### How we set the film height of Pt2Se3S (single layer) by changing the biaxial strain in its plane

We wanted to find the biaxial strain in its plane at which Pt2Se3S (single layer) had a film height of 2.57 Å, give or take 0.01 Å. For that we ran GFN1-xTB in tblite 0.8.0. Only the settings 0, +1.2, +2.4 and +4.8 % are admissible for the calculations.

Our first try was at 0 %, which came out at 2.78 Å. That first run, at the outermost setting, gave a value that was too high. Nothing lay past it, so we went the other way to +2.4 %, and the result was 2.68 Å.

From the last two runs, a linear estimate gave about +5.0 %. We could not run exactly there, so we took +4.8 % and got 2.57 Å. This result was close enough to the target of 2.57 Å, and the search ended after three runs.

All of the runs from above are collected in the table below, first to last.

```
strain (%)  height (Å)
0                 2.78
2.4               2.68
4.8               2.57
```